Which biaxial strain in the (001) plane brings the Fermi velocity of PdPbBi (I4mm) to 8.51 ×10⁵ m/s, give or take 0.01 ×10⁵ m/s? The calculations below, done with LDA (VWN) in FLEUR MaX-R8.1, settle it. Before these runs, all structures were relaxed with PBE+D3(BJ). As for the grid, it covers 0, +0.5, +1 and +1.5 % and nothing in between, since no other settings could be run.

Starting at 0 %, the result is 8.63 ×10⁵ m/s. With the first run at the end of the range already too high, the search could only move one way. Running +1 % gave 8.51 ×10⁵ m/s. With that, the target is met within tolerance and no further runs are needed.